In this exercise we look for the pressure at which KNaO (half-Heusler) has a change in volume per atom of −10.6 %, within 0.8 %. The calculations are done with PBE in GPAW. Runs are available only at 5, 10, 15 and 20 GPa, and no intermediate settings may be used.

Our first run is made at 20 GPa, and it gives −26.3 %. The first run sat at the very edge of the available settings, and its value came out too low. That leaves only one direction in which to move, so the next run uses 10 GPa. The result is −17.6 %. A straight line through the last two runs reaches the target at about 2.0 GPa. The nearest available setting is 5 GPa, and it gives −10.9 %. This is within the tolerance of the target, so the search ends here.